Here the search runs over 12 crystals that contain bismuth, seeking a band gap of 0.34 eV within 0.04 eV. We compute one candidate at a time, with mBJ in VASP. Note for reference: the atomic positions and cells were relaxed with PBE+D3(BJ) before these calculations were run.

The table below gives the known mean atomic mass of each candidate.

| candidate | mean atomic mass (u) |
|---|---|
| Bi2SbAsTe5Se (Pm) | 133 |
| AuBiCl4 (C2/m) | 91 |
| InBi2SbTe4Se2 (Cm) | 132 |
| InBi2SbSe6 (Cm) | 113 |
| BiSbTeS2 (R3m) | 104 |
| Bi2Se3 (R-3m) | 131 |
| InBi2SbTe6 (Cm) | 142 |
| BiSbTeSe2 (R3m) | 123 |
| BiSbTeS2 (P2/m) | 104 |
| InBi2SbTeSe5 (Cm) | 118 |
| BiSb3Te4S2 (Cm) | 115 |
| BiSbTeSeS (R3m) | 114 |

We choose with a rule drawn from earlier results for crystals that contain bismuth: a higher mean atomic mass mostly means a smaller band gap.

The first candidate is InBi2SbTe6, with a band gap of 0.24 eV. To bring the value up, we pick Bi2SbAsTe5Se, whose mean atomic mass of 133 u is lower. This yields 0.33 eV. So this crystal is the answer, matching 0.34 eV closely enough.